# Finding the biaxial strain in the (001) plane that gives LaMnO3 (Pnma) the wanted mean nearest-neighbour distance

Which biaxial strain in the (001) plane gives LaMnO3 (Pnma) a mean nearest-neighbour distance of 2.0447 Å, within 0.0010 Å? Calculations with PBEsol in Quantum ESPRESSO 7.5 settle this. We can run the calculations only at -1.6, -0.8, 0, +0.8 and +1.6 %.

We start at −0.8 % and get 2.0544 Å.

So far the result is too high. We know that stretching a crystal usually moves its atoms apart, so the next run uses −1.6 % and gives 2.0453 Å.

That is close enough to the target of 2.0447 Å, and the search ends.